A density of states near the Fermi level of 1.17 states/eV per atom, within 0.03 states/eV per atom, is the target of this search among 12 films with (001) faces that contain tungsten. For each candidate, the density of states near the Fermi level is obtained from a separate PBEsol calculation in the unnamed code. For each candidate, the mean nearest-neighbour distance obtained in earlier calculations is shown below.

\begin{tabular}{lrrr}
\hline
candidate & crystal structure & film & mean nearest-neighbour distance (Å) \\
\hline
NbWSi(001) & – & 10 Å, Si at the surface & 2.61 \\
CuWO4(001) & P2/c & 7.5 Å & 1.82 \\
WSi2(001) & I4/mmm & 15.6 Å & 2.57 \\
WSiAs(001) & – & 8 Å, As at the surface & 2.62 \\
AlW2(001) & Fmmm & 6.5 Å & 2.66 \\
AlWO4(001) & P2\_1/c & 10.0 Å & 1.86 \\
WMo2(001) & Cmcm & 8.9 Å & 2.65 \\
WSiGe(001) & – & 8 Å, Ge at the surface & 2.61 \\
TiIr2WO8(001) & Immm & 9.8 Å & 1.94 \\
Rh2WO6(001) & P4\_2/mnm & 13.5 Å & 1.92 \\
NbWMo(001) & – & 10 Å, Mo at the surface & 2.70 \\
TaNbW(001) & – & 10 Å, Ta at the surface & 2.72 \\
\hline
\end{tabular}

In earlier results for films with (001) faces that contain tungsten, the density of states near the Fermi level is mostly higher when the mean nearest-neighbour distance is larger. The selection of candidates is based on this.

The first candidate is NbWMo(001), for which a density of states near the Fermi level of 1.56 states/eV per atom is obtained. A smaller mean nearest-neighbour distance is sought in the next candidate because the last result lies above the target. This leads to WSi2(001), with 2.57 Å, which gives 0.36 states/eV per atom. A linear estimate from the last two results places the target near a mean nearest-neighbour distance of 2.66 Å. The closest remaining candidate is AlW2(001), at 2.66 Å, which yields 1.19 states/eV per atom. The target is thereby met within the tolerance, and this crystal is taken as the one looked for.